Below, 10 crystals of space group Imm2 that contain nitrogen are examined one at a time until one has a shear modulus within 2 GPa of 122 GPa. Each shear modulus is calculated with SevenNet-l3i5 in SevenNet. Earlier calculations provide the formation energy for all candidates. They are collected here.

```json
[
  {"candidate": "ZrHf3TiN5", "formation energy (eV/atom)": -1.757},
  {"candidate": "AlGa2N3", "formation energy (eV/atom)": -0.823},
  {"candidate": "Zr2NbCN2", "formation energy (eV/atom)": -1.270},
  {"candidate": "Ga4InN5", "formation energy (eV/atom)": -0.365},
  {"candidate": "Ti3MoN2", "formation energy (eV/atom)": -1.112},
  {"candidate": "AlGa2P2N", "formation energy (eV/atom)": -0.432},
  {"candidate": "ZrHfTi2VN5", "formation energy (eV/atom)": -1.573},
  {"candidate": "ScAlGaN3", "formation energy (eV/atom)": -1.026},
  {"candidate": "ZrHfNb2VN5", "formation energy (eV/atom)": -1.279},
  {"candidate": "ZrHfCrN3", "formation energy (eV/atom)": -1.281}
]
```

For crystals of space group Imm2 that contain nitrogen, earlier results suggest that a higher formation energy usually comes with a lower shear modulus, and the search follows this.

For the first candidate, ZrHfTi2VN5, the shear modulus comes out as 113 GPa.

Since the value falls short of the target, ZrHf3TiN5 was taken next because of its lower formation energy of -1.757 eV/atom. The result is 122 GPa.

That matches the target of 122 GPa, so this crystal is the one sought.